## Finding the shear strain between [11-20] and [1-100] that gives SiC (R3m) a target mean nearest-neighbour distance

Runs with PET-MAD-S 1.6+D3(BJ) in UPET are to find the shear strain between [11-20] and [1-100] at which the mean nearest-neighbour distance of SiC (R3m) is 1.866 Å, within 0.001 Å. The settings are limited to 0, +2.25, +4.5 and +6.75 %.

Beginning at 0 %: 1.880 Å. Too high at the first run, which used the outermost setting. The next run therefore uses +4.5 % and gives 1.866 Å. This is within tolerance, and the search ends after two runs.